# GaTlTeSe (P4mm): adjusting the pressure to reach a given mean nearest-neighbour distance

The task is to find the pressure at which GaTlTeSe (P4mm) has a mean nearest-neighbour distance of 2.91 Å, to within 0.01 Å, using calculations with PBEsol in GPAW 26.7.0. The set of possible settings is fixed: runs can be made at 0, 4, 6 and 8 GPa, but not at any other value.

We begin with a run at 6 GPa, which gives 2.94 Å. Since the value is too high and pressure usually brings the atoms closer together, there is no need to test settings on the other side. The next run, at 8 GPa, produces 2.92 Å. The result is within the accepted tolerance, so we can stop.